Matching a wanted band gap within crystals that contain oxygen: a computational search

Using the unnamed code with r2SCAN+rVV10, we calculate the band gap of 13 crystals that contain oxygen, one at a time, until one reaches 3.00 eV within 0.20 eV. For all candidates, the mean atomic mass is known in advance:

| candidate | structure | mean atomic mass (u) |
|---|---|---|
| SiO2 | C2/c | 20 |
| LuAsO4 | I4_1/amd | 52 |
| WO3 | Pm-3m | 58 |
| LiNbO3 | R-3c | 30 |
| Ga2O3 | Cmcm | 37 |
| Mg3PbO4 | Pm | 43 |
| SiO2 | R32 | 20 |
| BiVO4 | I4_1/a | 54 |
| Li2O2 | P6_3/mmc | 11 |
| PbZrO3 | Amm2 | 69 |
| BaZrO3 | cubic perovskite | 55 |
| CdIn2O4 | Fd-3m | 58 |
| EuO | rock salt | 84 |

We are guided by a trend from earlier results for crystals that contain oxygen: a higher mean atomic mass mostly comes with a smaller band gap. The first candidate is WO3, with a band gap of 0.95 eV. The value is too low, and Ga2O3, having a lower mean atomic mass of 37 u, is therefore examined. It gives 2.35 eV. By a linear estimate the target lies at a mean atomic mass of about 27 u. LiNbO3 (30 u) is the nearest candidate left and gives 3.00 eV. LiNbO3 meets the target with 3.00 eV, after three runs.